The question was which of 15 crystals that contain silver had a bulk modulus of 72 GPa, within 3 GPa. I calculated the bulk modulus for one candidate at a time with SevenNet-l3i5+D3(BJ) in SevenNet 0.13.0.

Values of formation energy for all candidates were available from earlier calculations, as follows:

```
candidate           formation energy (eV/atom)
LiTaNbAgO6 (R3)                         −2.209
CuAgI2 (P3m1)                           −0.307
AlAgS2 (I-42d)                          −0.821
CdAg2GeSe4 (I-42m)                      −0.243
RbY2AgF8 (P2/m)                         −3.431
InCdAgSe3 (Cm)                          −0.414
AlGaAg2S4 (Aem2)                        −0.633
RbY2AgF8 (P2_1/m)                       −3.427
Zn2AlAgS4 (I-42m)                       −0.841
Ag2C2SN2O (Pm)                           0.008
LiNbAgSbO6 (R3)                         −1.736
AlGaAg2S4 (I-4)                         −0.698
LaAgSeO (P3m1)                          −1.675
Zn2AlAgS2O2 (Fmm2)                      −1.168
AgCNO (P2_1/m)                          −0.264
```

Earlier results for crystals that contain silver showed that those with a higher formation energy mostly had a lower bulk modulus, so I used that to guide the choice. My first pick was InCdAgSe3, with a result of 49 GPa. The result was below the target, so the next candidate needed a lower formation energy. I chose Zn2AlAgS2O2 (−1.168 eV/atom), which gave 81 GPa. From a linear estimate based on the last two results, the target corresponded to a formation energy of roughly −0.956 eV/atom. The closest remaining candidate was Zn2AlAgS4, at −0.841 eV/atom, which gave 76 GPa. The last two points, on a straight line, pointed to a formation energy of about −0.579 eV/atom. Among the remaining crystals, AlGaAg2S4 (Aem2) with −0.633 eV/atom was closest. It gave 67 GPa. A straight line through the last two results put the target at a formation energy of about −0.749 eV/atom. Of the crystals left, AlGaAg2S4 (I-4) came nearest (−0.698 eV/atom), and it gave 70 GPa. With this crystal inside the tolerance, the search was complete after five runs.